Which of 11 crystals that contain copper comes to a bulk modulus of 58.51 GPa, give or take 4.00 GPa? To find out, PET-OMat-S calculations in UPET are run for one candidate at a time. The table below lists the volume per atom for each candidate, taken from earlier calculations.

| candidate | volume per atom (Å³) |
|---|---|
| MnCu2SnSe2S2 (Fmm2) | 22.28 |
| CuAg4PdSn2 (Pm) | 18.03 |
| Ga3CoCu (P3m1) | 14.54 |
| BaInCuH6 (F-43m) | 13.15 |
| Cu2AuAsSe4 (P-42m) | 23.59 |
| MgHfCu2O4 (P-6m2) | 12.33 |
| CuO (P4_2/mmc) | 11.08 |
| Al2CoCu (Heusler) | 12.40 |
| AlNiCu (I4mm) | 12.06 |
| Cu2PdSn (Pmn2_1) | 15.11 |
| La2ZnCu2Sn (Pc) | 23.16 |

Within crystals that contain copper, previous results suggest that a larger volume per atom usually comes with a lower bulk modulus, so the volume per atom serves as a guide.

1. The search opens with CuO, for which the result is 149.52 GPa.
2. The value is too high, which points to a larger volume per atom. The next choice, MnCu2SnSe2S2 at 22.28 Å³, yields 59.81 GPa.

With this the result falls inside the tolerance, which identifies the crystal that was looked for.